### Search among crystals that contain zirconium for a target elastic constant C11

Calculations with PET-MAD-S 1.6 in UPET were run on 10 crystals that contain zirconium, one at a time, to find one whose elastic constant C11 reached 447 GPa within 10 GPa. For each candidate the mean nearest-neighbour distance had been calculated before. The table gives these values.

```
candidate,structure,mean nearest-neighbour distance (Å)
Zr4SeS7,R3m,2.583
Zr2Ti2CN3,R-3m,2.207
KZrPBr2,P-6m2,2.747
ZrTiPd2Sn2,P-4m2,2.707
ZrHf2C2N,P3m1,2.292
ZrO2,I4_1/amd,2.075
ZrHfCN,P4/mmm,2.308
ZrHg3,Cu3Au type,3.125
ZrZnCu2Se4,I-42m,2.443
Zr10AlGaPb6,P-31m,2.897
```

Among crystals that contain zirconium, a larger mean nearest-neighbour distance had mostly gone with a lower elastic constant C11 in earlier results. The search was steered by this.

A first calculation on ZrHfCN gave an elastic constant C11 of 399 GPa.

The last result was below the target. Next was Zr2Ti2CN3, chosen for its smaller mean nearest-neighbour distance of 2.207 Å, and it gave 456 GPa.

The value fell within the tolerance, so the search ended with this crystal.